We seek the biaxial strain in its plane for which the effective electron mass of MoS2 (single layer) equals 0.410 mₑ within 0.010 mₑ. The calculations are done with LDA using CP2K 2026.2. Runs were possible only at the settings -1.2, 0, +1.2 and +2.4 %.

The starting point is 0 %. It gives 0.452 mₑ. The result is above the target. With only one point, the direction is unknown. A run at −1.2 % gives 0.679 mₑ. The result moved away from the target. We switch to +1.2 %, on the opposite side. This gives 0.415 mₑ. This is close enough to the target value of 0.410 mₑ. The search therefore ends.

Each run mentioned so far appears in the table below. Rows follow the order in which the runs were made.

| strain (%) | electron mass (mₑ) |
|---|---|
| 0 | 0.452 |
| −1.2 | 0.679 |
| 1.2 | 0.415 |